**Setting the lattice parameter a of BaZr2SnO6 (P4/mmm) by means of pressure**

At which pressure does the lattice parameter a of BaZr2SnO6 (P4/mmm) come to 4.1894 Å, within 0.0030 Å? The search answers this with MACE-MPA-0 calculations in MACE. Calculations are available only at 0, 2, 4 and 8 GPa.

At 8 GPa, the first run gives 4.1581 Å.

A result that is too low calls for a change of setting. The change is chosen because pressure usually shortens the lattice parameters. 4 GPa is taken next. It yields 4.1881 Å. The tolerance is met. The search took two runs in total.